Search among crystals that contain tungsten for a target density of states near the Fermi level

This search looked among 12 crystals that contain tungsten for one with a density of states near the Fermi level of 0.67 states/eV per atom, within 0.01 states/eV per atom, calculating one candidate after another with r2SCAN in VASP. Each candidate's volume per atom, known from previous calculations, is shown in the table below.

| candidate | volume per atom (Å³) |
|---|---|
| HfTi2WSi4 (Pmm2) | 15.6 |
| NbW3 (Fm-3m) | 16.2 |
| TiTaWC3 (I4mm) | 10.6 |
| Pd2W (I4/mmm) | 15.1 |
| TiNbAl5W (P4/mmm) | 15.8 |
| Ag3W5 (C2/m) | 16.4 |
| W4MoAs4C (P3m1) | 14.9 |
| Ta2W2Mo (Cm) | 16.6 |
| GaW3 (Pm-3n) | 15.4 |
| Ta2W3CN4 (P-6m2) | 10.6 |
| Al3RuW (I4mm) | 14.2 |
| VWSi4 (C2/m) | 13.0 |

Among crystals that contain tungsten, earlier results had shown that the density of states near the Fermi level was mostly higher where the volume per atom was larger. The candidates were picked with this in mind.

For TiTaWC3, the first candidate, the density of states near the Fermi level came out as 0.29 states/eV per atom.

The value was below the target. A larger volume per atom was needed, and Ag3W5, at 16.4 Å³, gave 0.68 states/eV per atom.

This was the crystal that was sought, and the search stopped after two runs.